Which of 10 crystals of space group Pc has a density of 4.286 g/cm³, within 0.200 g/cm³? Candidates were calculated one after another with PBE in the unnamed code.

The table below lists the known mean atomic mass of each candidate.

```
candidate   mean atomic mass (u)
ZrTiO4                     33.85
Cd2Sn2AsP3                 78.76
CoAuSe2C2                  72.98
TaAsP4O10                  33.73
HfWO4                      71.05
AlGaGeO5                   31.17
Al2CuAgSe4                 67.66
AlGaSiO5                   25.60
ZnCd2HgSe4                100.83
Zn2SiGeN4                  35.94
```

In earlier results for crystals of space group Pc, those with a higher mean atomic mass were mostly found to have a higher density, and the candidates were selected accordingly.

The first candidate, Al2CuAgSe4, gives a density of 4.739 g/cm³.

With the value above the target, we turned to Zn2SiGeN4, whose mean atomic mass is lower at 35.94 u, giving 5.364 g/cm³.

For Zn2SiGeN4, the value departs from the target despite the rule of thumb, showing that the mean atomic mass is not all that matters. We proceeded with the search. Being too high, the value calls for a lower mean atomic mass. For AlGaSiO5, with 25.60 u, the result is 3.668 g/cm³.

Following the linear estimate of about 29.37 u for the mean atomic mass, the next candidate was AlGaGeO5 (31.17 u), which yields 4.224 g/cm³.

This crystal is therefore the one sought, and the search ended after four runs.